**Setting the lattice parameter a of AlIn5P6 (P-4m2) by variation of pressure**

At which pressure does the lattice parameter a of AlIn5P6 (P-4m2) reach 4.0956 Å, within 0.0050 Å? This is determined by calculations with GFN1-xTB in tblite. No settings other than 0, 1.5, 3 and 6 GPa can be run.

The first run is made at 0 GPa. Result: 4.1900 Å. Result so far: too high. It is known that pressure usually shortens the lattice parameters. Accordingly, 3 GPa was run next and gave 4.1393 Å. The last two runs, joined by a straight line, put the target near 5.6 GPa. At 6 GPa, the nearest available setting, 4.0989 Å is obtained. This falls within the tolerance, so no further settings were tried.